Candidates: 13 crystals that contain aluminium. Wanted: a band gap of 0.860 eV, tolerance 0.090 eV. The band gap is computed candidate by candidate with PBE in CP2K 2026.2. The crystal structures were relaxed beforehand with PBEsol.

The mean atomic mass is already known for every candidate:

| candidate | structure | mean atomic mass (u) |
|---|---|---|
| Mn3Al5Cu3Hg | P4mm | 57.6 |
| Al2PN | R3m | 24.7 |
| AlCd2Cu | Pm | 78.8 |
| GaAl3N4 | Pmn2_1 | 25.8 |
| Y3AlGa2In2N8 | Cm | 48.4 |
| Al3Ga2InN6 | Cm | 34.9 |
| Sc2Nb2Al3GaSb4 | Cm | 76.1 |
| AlGa4N5 | I-4 | 37.6 |
| AlGaIn2N4 | P3m1 | 47.8 |
| ZnAl3Pd2Pt2 | Fmm2 | 93.7 |
| TaAlNiRu | P4mm | 91.9 |
| Al5As4P | R3m | 46.6 |
| Zr3Nb2Al | R32 | 81.1 |

Guide for this search: among crystals that contain aluminium, those with a higher mean atomic mass mostly have a smaller band gap. This comes from earlier results. Al3Ga2InN6 is calculated first. It gives 2.070 eV. Too high. So the next pick has a higher mean atomic mass. Mn3Al5Cu3Hg, with 57.6 u, gives 0.000 eV. The two latest results on a straight line point to a mean atomic mass near 48.2 u. Of the remaining crystals, Y3AlGa2In2N8 is closest, with 48.4 u. It gives 1.341 eV. Search ended without a match. From the results so far and the search rule, the wanted crystal should have a mean atomic mass between 48.4 u and 57.6 u. No untried candidate has a mean atomic mass in that range. Closest result: Y3AlGa2In2N8, at 1.341 eV.